### Setting the volume per atom of GaN (zinc blende) through the share of Ga replaced by Al

Goal: the share of Ga replaced by Al at which GaN (zinc blende) has a volume per atom of 10.92 Å³, within 0.05 Å³. Calculations with PBEsol in Quantum ESPRESSO. Settings other than 0, 37.5, 50, 75 and 100 % cannot be run.

Start at 0 %, giving 11.38 Å³. Value too high at the extreme setting of the first run. That leaves settings on one side only. Next: 37.5 %, giving 11.04 Å³.

The last two points, joined by a straight line, give about 51 %. Closest available is 50 %, giving 10.92 Å³. The target of 10.92 Å³ is met within tolerance, so the search stops here.